In this example, the strain along [110] under uniaxial stress is sought at which the mean nearest-neighbour distance of ZnNiCu2 (P4/mmm) reaches 2.5062 Å, within 0.0010 Å. The question is answered by calculations with CHGNet 0.3.0 in the chgnet package. For this question, the settings at which runs can be carried out are -0.8, 0, +0.8 and +1.6 %, and no others.

A value of 2.5267 Å is found in the first run, which is made at 0 %.

The result obtained so far is too high. This can be corrected by using the fact that stretching a crystal usually moves its atoms apart. On that basis -0.8 % is chosen, giving 2.5064 Å.

The result is close enough to the target, 2.5062 Å, and no further runs are needed. In total, two runs were made.